A search over the biaxial strain in the (001) plane for a wanted in-plane stress of PtRhO4 (Pmmm)

For PtRhO4 (Pmmm), the biaxial strain in the (001) plane is to be found at which the in-plane stress comes to 12.50 GPa ± 1.00 GPa. Each setting is calculated with SevenNet-0 in SevenNet. The possible settings for a run are limited to -2.4, -1.2, +1.2 and +2.4 %, so the answer has to be found among these values.

At -1.2 %, the starting point, the calculation gives -6.69 GPa. The value so far is too low. Since more stretching needs more tensile stress, the next run moves to +2.4 %, which gives 11.92 GPa. That is within the tolerance, and no further run is needed.